Matching a target minimum direct gap within crystals that contain lead

Among 11 crystals that contain lead, the aim is to find one whose minimum direct gap is 0.651 eV, within 0.070 eV. Each candidate is calculated in turn with PBE+D3(BJ) using VASP. The following values of formation energy come from earlier calculations on the candidates.

| candidate | structure | formation energy (eV/atom) |
|---|---|---|
| GePbCl6 | P312 | -0.9895 |
| CdPbI4 | R-3m | -0.8871 |
| GePbBr6 | P312 | -0.8136 |
| TiPbI6 | R3 | -0.9911 |
| GePbAsP | R3m | 0.1284 |
| Hg2PbI6 | R3m | -0.6544 |
| SnPbSbP | R3m | 0.1453 |
| SiPbCl6 | P312 | -1.1464 |
| SnPbAsP | R3m | 0.0919 |
| SrPbAsI | Pmm2 | -0.6918 |
| SiPbAsP | R3m | 0.0907 |

The choice is guided by a trend seen in earlier results for crystals that contain lead: those with a higher formation energy mostly show a smaller minimum direct gap.

The first candidate is GePbCl6, with a minimum direct gap of 2.297 eV.

Too high, so SnPbAsP is tried next, with a higher formation energy of 0.0919 eV/atom. Its result is 0.653 eV.

This crystal is the one that was looked for, so the search ends after two runs.